Screening crystals of space group P4mm that contain oxygen for a chosen lattice parameter a

Runs with rev-vdW-DF2 in VASP are used to find a crystal with a lattice parameter a of 3.7945 Å, within 0.0060 Å. There are 10 crystals of space group P4mm that contain oxygen to choose from, and they are calculated one at a time. Each candidate appears below with its known mean atomic mass.

| candidate | mean atomic mass (u) |
|---|---|
| ZnSn2O3 | 58 |
| VPbO3 | 61 |
| ZnPb2O3 | 88 |
| MgGe2Sn3O6 | 52 |
| MgGeO3 | 29 |
| Sc2CoIrO6 | 44 |
| MgSn5O6 | 59 |
| SrSnBr2O2 | 66 |
| V2TeI2O | 83 |
| ZnGe2O3 | 43 |

Within crystals of space group P4mm that contain oxygen, the lattice parameter a is mostly larger where the mean atomic mass is higher. This rule from earlier results directs the search.

Candidate 1 is ZnGe2O3, with a lattice parameter a of 3.7302 Å.

The result is too low. So the search turns to a higher mean atomic mass. The choice is ZnSn2O3, at 58 u. Its result is 3.8732 Å.

A linear estimate from the last two results gives a mean atomic mass of about 50 u. The closest remaining candidate is MgGe2Sn3O6, with 52 u. Its result is 3.7906 Å.

This value is close enough to the target. No further crystal is checked.